# Finding the pressure that gives NaTaO3 (Pnma) a chosen density

For NaTaO3 (Pnma), which pressure gives a density of 7.575 g/cm³? Within 0.020 g/cm³ is close enough. Calculations with PET-OMAD-S+D3(BJ) in UPET 0.3.1 will tell. Runs are only possible at 0, 2, 4, 6 and 8 GPa.

To begin, we take 0 GPa. This yields 7.270 g/cm³. The current value is too low. It is known that pressure raises the density. This points towards 4 GPa, which gives 7.487 g/cm³. Fit a straight line to the last two points. It meets the target at about 5.6 GPa. So the next run is at 6 GPa, the nearest setting, and gives 7.588 g/cm³. This is within the tolerance, so the search ends.